**Which of the crystals that contain sodium meets a set bulk modulus**

Which of 11 crystals that contain sodium has a bulk modulus of 18 GPa, within 4 GPa? To answer this, SevenNet-0 calculations in SevenNet were run for one candidate at a time. For reference, the candidates' formation energies from earlier calculations were as follows.

```
candidate	structure	formation energy (eV/atom)
Na4PtO4	I4/m	-1.193
NaCuHg	P-6m2	0.056
NaBiO3	C2/m	-1.182
NaLi7HfO6	P1	-2.160
NaYBi	I4/mmm	-0.490
NaHO	Pbcm	-1.350
CsNaF2	R-3m	-2.550
NaSc2CuO4	C2/m	-2.562
Na8GeSnO6	P1	-1.450
KNaGa2O4	P-1	-1.751
Na3Ta2AgSb2O12	R3	-1.981
```

The search drew on earlier results for crystals that contain sodium, in which a higher formation energy mostly coincided with a lower bulk modulus. The search began with NaBiO3, which gave 52 GPa. Since the value exceeded the target, NaYBi was chosen for its higher formation energy of −0.490 eV/atom. Its result was 20 GPa. It matched 18 GPa within the tolerance, which identified it as the crystal looked for. The search took two runs.